Which of 12 crystals of space group P3m1 has a mean nearest-neighbour distance of 2.72 Å, within 0.01 Å? To find out, I calculated the mean nearest-neighbour distance with PBE in GPAW for one candidate after another.

For all candidates the mean atomic mass was known beforehand, as listed here.

```
candidate   mean atomic mass (u)
Ge2SnPb                    117.8
HfNbSi                      99.8
CoCu                        61.2
InBSbP                      69.6
HfSiGe2                     88.0
MgAl2GeC                    32.6
ScAl2N3                     23.5
Ga2SiTe                     73.8
NaCuCl2                     39.4
MgCd3Se2S2                  72.9
Si5Ge                       35.5
Ge11Sn                      76.5
```

For crystals of space group P3m1, the earlier data suggest a pattern: the mean atomic mass and the mean nearest-neighbour distance mostly rise together. So when I needed a larger mean nearest-neighbour distance, I looked at candidates with a higher mean atomic mass. For the first candidate, Ge11Sn, I obtained 2.52 Å. That is too low, so I moved to a crystal with a higher mean atomic mass: HfNbSi, at 99.8 u. It gave 2.58 Å. To bring the value up, I turned to a crystal with a higher mean atomic mass. That was Ge2SnPb, at 117.8 u, which gave 2.72 Å. This crystal is the one I was looking for, so the search ends here.